The task is to pick, from 14 crystals that contain zinc, a crystal whose formation energy is -2.3034 eV/atom, give or take 0.1000 eV/atom. Each candidate is calculated in turn with SevenNet-l3i5, using SevenNet 0.13.0.

The table below lists the mean nearest-neighbour distance of each candidate, known from earlier calculations.

```
candidate         structure  mean nearest-neighbour distance (Å)
MgZnGe2O4              P3m1                               2.0225
Ba3Mg2ZnB3O9F3           R3                               1.7681
ZnHgPb6Se8             P2/m                               2.7910
MgZn7S8                  Pm                               2.3652
Zn3Hg2O5                R3m                               2.0502
ZnO             zinc blende                               2.0038
Mg3ZnF8                Imm2                               2.0171
ThZnSe3                Cmcm                               2.7345
Mg5ZnAl2               Amm2                               2.9673
ZnAlW2               P4/mmm                               2.7379
Na2ZnSe2             P2_1/c                               2.6458
Sc2Zn2AlInO8             Cm                               1.9985
HfZn2           cubic Laves                               2.7509
Zn2Cd2SeS3               Cm                               2.4302
```

Earlier results for crystals that contain zinc show that those with a larger mean nearest-neighbour distance mostly have a higher formation energy as well. We can use this to guide our choice among the candidates.

First we take Zn2Cd2SeS3, for which the formation energy is -0.6879 eV/atom.

Since the value exceeds the target, the next candidate should have a smaller mean nearest-neighbour distance. The calculation for Ba3Mg2ZnB3O9F3, whose mean nearest-neighbour distance is 1.7681 Å, gives -2.8474 eV/atom.

A straight line through the last two results puts the target at a mean nearest-neighbour distance of about 1.9349 Å. Of the candidates left, Sc2Zn2AlInO8 comes nearest, with 1.9985 Å, and it gives -2.3380 eV/atom.

This matches the target of -2.3034 eV/atom, so this crystal is the one we were looking for. The search took three runs.